## Search for the biaxial strain in the (11-20) plane at which NaNbO3 (R3m) reaches a target minimum direct gap

For NaNbO3 (R3m), the biaxial strain in the (11-20) plane is varied until the minimum direct gap comes within 0.007 eV of 5.280 eV, with each setting calculated in GPAW at the HSE06@PBE level. Prior to these calculations, all structures were relaxed with PBE. Only the settings 0, +1.2, +2.4 and +3.6 % are available for runs.

A first calculation at +3.6 % yields 5.132 eV. Because the first run was placed at the end of the available range and its value was too low, the search is restricted to the settings on one side. The next run uses +2.4 %, and 5.150 eV is obtained. Since the last change brought the value closer but not yet to the target, a run at +1.2 %, beyond the previous setting, is carried out and yields 5.201 eV. From a linear estimate based on the last two results, the target is expected near -0.7 %. The closest setting that can be used is 0 %, where 5.280 eV is obtained. The search therefore ends, the target of 5.280 eV having been reached within the tolerance after four runs.